Goal: find which of 11 crystals of four elements has an effective electron mass of 0.10 mₑ, within 0.02 mₑ. Candidates are calculated one at a time with LDA in CP2K 2026.2. For each candidate, the band gap from earlier calculations is listed below.

| candidate | structure | band gap (eV) |
|---|---|---|
| Mg2SiSnN4 | Ama2 | 1.1 |
| Al3Ga5As5P3 | P3m1 | 0.9 |
| Al3Ga2InP6 | P31m | 1.4 |
| Y2VPO8 | I-4m2 | 3.0 |
| YAlGa2P4 | Pm | 0.8 |
| Cs2HgSnTe4 | I-42m | 0.5 |
| Al3BAs2P2 | Pmm2 | 0.6 |
| ScGaIn2N4 | Cm | 1.1 |
| RbKIBr | R3m | 3.7 |
| Ca2Mg2OF6 | Pmmn | 4.5 |
| YAlGa2As4 | Pm | 0.4 |

For crystals of four elements, earlier results link a larger band gap mostly to a larger effective electron mass. The next candidate is chosen accordingly.

1. The first calculation, for Mg2SiSnN4, gives 0.23 mₑ.
2. Above target. The next candidate, YAlGa2P4, has a smaller band gap of 0.8 eV and gives 0.39 mₑ.
3. YAlGa2P4 goes against the expected trend and lands further from the target, so more than band gap matters here. The search continues. Since the value is too high, we pick YAlGa2As4, whose band gap is smaller at 0.4 eV. The result is 0.08 mₑ.

This is the crystal that was looked for, and the search ends.